## Which of the crystals of two elements has the wanted band gap

We search 12 crystals of two elements for a band gap of 4.913 eV, with a tolerance of 0.200 eV. Candidates are calculated one by one using HLE16 in VASP. The geometries used here come from earlier relaxations with r2SCAN.

The following table gives the known mean atomic mass for each candidate.

```
candidate    structure  mean atomic mass (u)
MgTe          wurtzite                 75.95
Ga2O3             R-3c                 37.49
Al2Ru             Fddd                 51.68
Si4Ge             C2/m                 36.99
InSb       zinc blende                118.29
GaP        zinc blende                 50.35
HfO2            Pca2_1                 70.16
AlN           wurtzite                 20.49
BaSe3             C2/m                 93.56
Ga4C3             R-3m                 44.99
BaSe3             Cmcm                 93.56
GaSb       zinc blende                 95.74
```

Earlier results for crystals of two elements show that those with a higher mean atomic mass mostly have a smaller band gap. This guides the choice of the next candidate.

Starting with Ga2O3, we get 3.641 eV.

This is too low, so the next candidate has a lower mean atomic mass: AlN, with 20.49 u. It gives 4.889 eV.

The result for AlN is 4.889 eV. This meets the target, and the search is complete.